The aim is to find the strain along [1-100] under uniaxial stress at which AlN (wurtzite) has a band gap of 4.159 eV, within 0.005 eV. The runs were made with PBE+D3(BJ) in CP2K. The crystal structures had been relaxed with PBEsol before these calculations. Calculations can be run only at the settings -0.5, 0, +0.5 and +1 %, so the answer has to be taken from among these values.

The search starts at 0 %, with a result of 4.194 eV. The value is above the target, and a single run does not show which way to go. A second run at -0.5 % gives 4.229 eV. Drawing a straight line through the two latest points puts the target at roughly +0.50 %. At +0.5 %, the nearest available setting, the result is 4.157 eV. This is close enough to the target to fall within the tolerance, and the search finishes with three runs.